The aim is to identify, among 13 crystals of space group I-4m2, a crystal whose longitudinal speed of sound is 4.3 km/s within 0.2 km/s. Candidates are calculated sequentially with SevenNet-l3i5, using SevenNet.

For each candidate, the mean nearest-neighbour distance from earlier calculations is given in the following table.

| candidate | mean nearest-neighbour distance (Å) |
|---|---|
| Al3P2N | 2.1563 |
| Hf2TiNbN4 | 2.2141 |
| ZnCd2Te3 | 2.7830 |
| BaSrCu4O4 | 1.9913 |
| WMoC | 2.1004 |
| LuNbSi2O8 | 1.7252 |
| HfNbO4 | 2.0650 |
| Ga4InAs5 | 2.5171 |
| Y2VPO8 | 1.7616 |
| AlGa2As3 | 2.4884 |
| CdHg4Te5 | 2.8798 |
| LuNbGe2O8 | 1.8305 |
| MgCd2Se2S | 2.5914 |

Among crystals of space group I-4m2, a larger mean nearest-neighbour distance has in earlier results mostly gone with a lower longitudinal speed of sound, and the choice is made accordingly.

Starting with CdHg4Te5, the calculated longitudinal speed of sound is 2.7 km/s. This is below the target, so a crystal with a smaller mean nearest-neighbour distance is taken next: AlGa2As3, with a mean nearest-neighbour distance of 2.4884 Å. It gives 4.7 km/s. The last two results, taken on a straight line, reach the target at a mean nearest-neighbour distance of approximately 2.5667 Å. The candidate closest to this value is MgCd2Se2S (2.5914 Å), for which the result is 4.0 km/s. A linear estimate from the last two results puts the target near a mean nearest-neighbour distance of 2.5473 Å. The nearest remaining candidate is Ga4InAs5 (2.5171 Å), which yields 4.3 km/s. The result agrees with the target of 4.3 km/s within the tolerance, and this crystal is therefore the one that was sought.